Which of 15 crystals that contain zinc has a minimum optical phonon frequency of 156.2 cm⁻¹, to within 6.0 cm⁻¹? To answer this, the minimum optical phonon frequency is calculated candidate by candidate with PBEsol, using VASP.

The following table lists the volume per atom of each candidate, as known from earlier calculations.

| candidate | volume per atom (Å³) |
|---|---|
| ZnSnN2 (P3m1) | 13.525 |
| ZnCd2Hg2S5 (Imm2) | 23.864 |
| ZnGa4CdO8 (F-43m) | 10.979 |
| ZnCdSe2 (P-4m2) | 25.185 |
| Zn3Te2S (I-4m2) | 24.833 |
| ZnCo2Sn (P4/mmm) | 12.970 |
| MgZnO2 (I4_1/amd) | 9.548 |
| Zn3TeSeS (Imm2) | 23.057 |
| Zn4HgTe5 (R3m) | 29.212 |
| ZnGeN2 (I-42d) | 11.306 |
| Zn4SeS3 (Pmm2) | 19.985 |
| MgZn (P4/mmm) | 17.246 |
| TiZnN2 (I-42d) | 11.825 |
| ZnAlGa (P4mm) | 16.913 |
| Sc3Zn (Cu3Au type) | 20.370 |

Since earlier results for crystals that contain zinc show a lower minimum optical phonon frequency mostly accompanying a larger volume per atom, this relation serves as a guide in the search. The first candidate is ZnCo2Sn, for which the minimum optical phonon frequency comes out as 146.8 cm⁻¹. To raise the value toward the target, a crystal with a smaller volume per atom is chosen next: ZnGeN2, at 11.306 Å³, which gives 166.3 cm⁻¹. The straight line through the last two results hits the target near 12.168 Å³ in volume per atom. Of the crystals left, TiZnN2 is nearest, with 11.825 Å³. It comes out at 151.3 cm⁻¹. With this value inside the tolerance, the crystal sought has been found, and the search ends after three runs.